I looked for the strain along [001] under uniaxial stress at which Mg3MnO4 (C2/m) has a uniaxial stress of -3.65 GPa, within 0.40 GPa. The runs used rigid-ion Morse in LAMMPS. Keep in mind that the settings are limited to -1.5, -0.75, +0.75 and +1.5 %.

At +1.5 %, the result was 3.41 GPa. The value is too high. From physics, more stretching needs more tensile stress. So the next run uses -0.75 %. The result is -1.78 GPa. From the last two runs, a linear estimate gives roughly -1.56 %. So I ran -1.5 %, the nearest setting. That gave -3.59 GPa. This lies within the tolerance of the target. The search took three runs.